### Finding the strain along [1-100] under uniaxial stress at which SiC (P-6m2) reaches a set band gap

Aim of these runs: find the strain along [1-100] under uniaxial stress at which the band gap of SiC (P-6m2) comes to 1.779 eV within 0.006 eV. Method: PBEsol, program: PySCF. I did not relax the structures with the method used for these numbers. They were relaxed with r2SCAN+rVV10 first. Runs are possible at -2, -1, 0, +1 and +2 % only, so I have to work with those points.

First run at 0 %: 1.758 eV.

Too low. With a single run I cannot tell the direction, so I make a second run at +1 %, which gives 1.701 eV.

That went the wrong way, so I try -1 %, on the other side. It gives 1.782 eV.

Close enough to 1.779 eV. I stop the search after three runs.